Target volume per atom for NaYAg5Ir5 (Cmm2): search over pressure

At which pressure does the volume per atom of NaYAg5Ir5 (Cmm2) reach 18.51 Å³, within 0.08 Å³? We answer this with MACE-MPA-0 calculations in MACE 0.3.16. Only the settings 0, 3, 6, 9 and 12 GPa can be computed, and the search is restricted to them.

The search begins at 0 GPa, which gives 19.26 Å³. So far the result is too high. It is known that pressure lowers the volume per atom. This points to 3 GPa as the next setting, which yields 18.75 Å³. Going further in the same direction, the run at 9 GPa gives 17.97 Å³. A straight line through the last two runs reaches the target at about 4.8 GPa. The nearest available setting is 6 GPa, which gives 18.33 Å³. The search ends without a match. Settings 3 GPa and 6 GPa are neighbours, and their results enclose 18.51 Å³, yet both fall outside the tolerance. Closest is 6 GPa at 18.33 Å³. Linear interpolation puts the target near 4.7 GPa.